Among 8 crystals of two elements, one with a mean nearest-neighbour distance of 1.9098 Å (tolerance 0.0300 Å) is sought. Candidates are calculated one by one using r2SCAN+D3(BJ) in GPAW 26.7.0.

The known mean atomic mass of each candidate is listed below.

```
candidate             mean atomic mass (u)
GaSe (rock salt)                      74.3
AlN (zinc blende)                     20.5
AlP (zinc blende)                     29.0
BaCl2 (Pnma)                          69.4
TlAg (CsCl type)                     156.1
AlAs (zinc blende)                    51.0
Li2Te (antifluorite)                  47.2
AlSb (zinc blende)                    74.4
```

Guiding rule, from earlier results for crystals of two elements: the mean atomic mass and the mean nearest-neighbour distance mostly rise together, so a higher mean atomic mass points to a larger mean nearest-neighbour distance.

First candidate: TlAg. Calculated mean nearest-neighbour distance: 3.0622 Å. Above target. The next candidate, AlP, has a lower mean atomic mass of 29.0 u and returns 2.3641 Å. This is too high, so a crystal with a lower mean atomic mass is next: AlN, with 20.5 u. It gives 1.8898 Å. This crystal meets the target, and no further candidates need to be checked.